Target: a band gap of 4.167 eV for Y2ZrO5 (C2/c), within 0.005 eV. The setting varied is biaxial strain in the (001) plane, and the band gap is calculated with PBEsol using ABINIT 10.8.3. Only the following settings can be checked: 0, +0.75, +1.5 and +2.25 %.

Starting at 0 % yields 4.262 eV.

Too high at the extreme setting means every candidate left lies on one side of it. The next run uses +1.5 % and returns 4.207 eV.

On a linear estimate the target lies at about +2.59 %. Running at the nearest available setting, +2.25 %, yields 4.170 eV.

The result meets the target (4.167 eV) within tolerance. Search complete.

Each run discussed so far appears in the following table, listed in the order it was made.

| strain (%) | band gap (eV) |
|---|---|
| 0 | 4.262 |
| 1.5 | 4.207 |
| 2.25 | 4.170 |